The work function of films that contain phosphorus: finding a suitable crystal

Our task is to find, among 10 films that contain phosphorus, a crystal whose work function equals 5.082 eV within 0.050 eV. Calculations with PBE in the unnamed plane-wave code are carried out for one candidate at a time. Earlier calculations provide the mean nearest-neighbour distance for every candidate. These values are collected below.

| candidate | crystal structure | film | mean nearest-neighbour distance (Å) |
|---|---|---|---|
| NbPS(001) | Immm | 6.0 Å | 2.453 |
| NbCrP(001) | Pnma | 3.7 Å | 2.403 |
| TaNbP2(010) | Imm2 | 6.7 Å | 2.461 |
| BP(11-20) | R-3m | 4.8 Å | 1.797 |
| In3AsP2(110) | P4mm | 11.3 Å | 2.597 |
| GdPd2P2(100) | I4/mmm | 4.1 Å | 2.480 |
| CoP2(001) | P2_1/c | 10.2 Å | 2.174 |
| AlBP2(100) | C2/m | 17.7 Å | 2.016 |
| NiMoP2(10-10) | P6_3/mmc | 11.6 Å | 2.319 |
| Sr2Cu6P5(101) | I4/mmm | 12.2 Å | 2.456 |

Among films that contain phosphorus, a larger mean nearest-neighbour distance has mostly gone together with a smaller work function in earlier results. We use this tendency to choose among the candidates. We begin with In3AsP2(110), for which the calculation gives 4.235 eV. The result falls short of the target. We therefore turn to CoP2(001), whose mean nearest-neighbour distance is smaller at 2.174 Å, and obtain 5.096 eV. This crystal is therefore the one sought, and the search ends here.